# Finding the strain along a shortest lattice vector under uniaxial stress that sets the maximum zone-centre phonon frequency without LO shift of GeSnO4 (single layer)

For GeSnO4 (single layer), the maximum zone-centre phonon frequency without LO shift should be 791.0 cm⁻¹, within 0.6 cm⁻¹. Which strain along a shortest lattice vector under uniaxial stress gives this? Rigid-ion Morse calculations in LAMMPS are used to find out. Runs are possible only at -1.6, -0.8, 0, +0.8 and +1.6 %.

At 0 %, the first run gives 793.9 cm⁻¹. The result is too high. To find which way to go, the next run is at +1.6 %. It gives 788.4 cm⁻¹.

The last two runs give a straight line. It reaches the target at about +0.84 %. We run at +0.8 %, the nearest setting, and get 791.1 cm⁻¹. This is within the tolerance of the target value. We stop here after three runs.

All runs described above are listed here in order.

| strain (%) | max. phonon at Γ, no LO shift (cm⁻¹) |
|---|---|
| 0 | 793.9 |
| 1.6 | 788.4 |
| 0.8 | 791.1 |